The Young's modulus of crystals that contain sulfur and a search for a target value

We look for a Young's modulus of 51.9 GPa, within 3.0 GPa, among 14 crystals that contain sulfur. The Young's modulus is calculated with r2SCAN in the unnamed plane-wave code, one candidate at a time.

The table below lists the formation energy for every candidate, taken from earlier calculations.

```
candidate           formation energy (eV/atom)
Be3CdSeS3 (R3m)                         -0.939
NiS (NiAs type)                         -0.369
Ga4Cu2P2Se3S (C2)                       -0.572
Zn6Se5S (R3)                            -0.864
Hg4Se3S (Cm)                            -0.240
CdCu2PbTeS3 (Cm)                        -0.374
LiCuS (P4_2/mmc)                        -0.835
Sr4TeS3 (Pm-3m)                         -2.290
FeCu3Se2S2 (Cmm2)                       -0.345
Hg2TeS (P-4m2)                          -0.181
Sn3SeS2 (P-3m1)                         -0.408
Ca2Mg4Te3S3 (C2/m)                      -1.520
CdS (P6_3mc)                            -0.825
Hg4SeS3 (Cm)                            -0.228
```

Earlier results for crystals that contain sulfur show that those with a higher formation energy mostly have a lower Young's modulus. We use this to guide the choice. We start with Zn6Se5S. The result is 79.0 GPa. The result is too high. We move to a higher formation energy and take Hg4Se3S (-0.240 eV/atom). It gives 36.9 GPa. Using a straight line through the last two results, we aim for a formation energy near -0.462 eV/atom. The best match left is Sn3SeS2, at -0.408 eV/atom. It gives 80.8 GPa. The linear estimate from the last two results is a formation energy of about -0.297 eV/atom. FeCu3Se2S2, at -0.345 eV/atom, is the nearest one left. Its result is 52.6 GPa. It meets the target within the tolerance. We have found our crystal.